What biaxial strain in the (0001) plane gives SiC (wurtzite) the wanted bulk modulus

I want the biaxial strain in the (0001) plane at which SiC (wurtzite) has a bulk modulus of 213.0 GPa, to within 5.0 GPa. The runs are PBEsol calculations in Quantum ESPRESSO. My calculations are restricted to -1.5, 0, +1.5 and +3 %, so the answer has to come from those runs.

Run 1, at 0 %, gives 221.9 GPa. Too high. With a single run I cannot tell the direction, so I make a second run at -1.5 %, which gives 245.7 GPa.

Moving this way makes it worse, so the next run is at +1.5 % instead. Result: 199.1 GPa. Between 0 % and +1.5 % there is no further setting to try. Their results bracket 213.0 GPa, but neither falls within the tolerance. I note 0 % as the closest, with 221.9 GPa, and a linear estimate of about +0.6 % for where 213.0 GPa would be reached.